A search of crystals of space group Pnc2 for a specified volume per atom

Which of 12 crystals of space group Pnc2 has a volume per atom of 21.42 Å³, within 0.50 Å³? We calculated the volume per atom with r2SCAN in VASP, one candidate at a time. The mean atomic mass of each candidate is already known and is listed below.

```
candidate,mean atomic mass (u)
ZnWSe4,94.2
WSiO4,46.0
TiVO4,27.1
TiGeO4,30.7
SnSiO4,35.1
HfSnO4,60.2
Sc2TaNbO8,41.0
ZrSnO4,45.7
SiGeO4,27.5
VSnO4,38.9
TiSnO4,38.4
CdWSe4,102.0
```

The choice of candidates was guided by earlier results for crystals of space group Pnc2, in which a higher mean atomic mass mostly goes with a larger volume per atom. The calculation for WSiO4, taken first, gives 9.29 Å³. To raise the result, we selected a crystal with a higher mean atomic mass: ZnWSe4, at 94.2 u. Its calculation yields 21.71 Å³. With the tolerance met, this crystal is identified as the one sought.